# Thickness of a film with (110) faces as a control on the ionisation energy of Mg2ZnCdO4 (P4mm)

For Mg2ZnCdO4 (P4mm), the question is which thickness of a film with (110) faces yields an ionisation energy of 4.96 eV within 0.02 eV. Calculations with PBEsol, carried out in SIESTA 5.4.2, provide the answer. Calculations are available only at the following settings: 4.4, 6.6, 8.8 and 11 Å.

Starting at 11 Å, the result is 4.56 eV. Starting from an end setting, the search obtained a value below the target, so only settings on the opposite side remain under consideration. Of these, 6.6 Å is taken next and gives 4.75 eV. That moved toward the target without reaching it. Continuing in the same direction to 4.4 Å gives 4.95 eV. With 4.95 eV at 4.4 Å, the target is met, and the search is complete after three runs.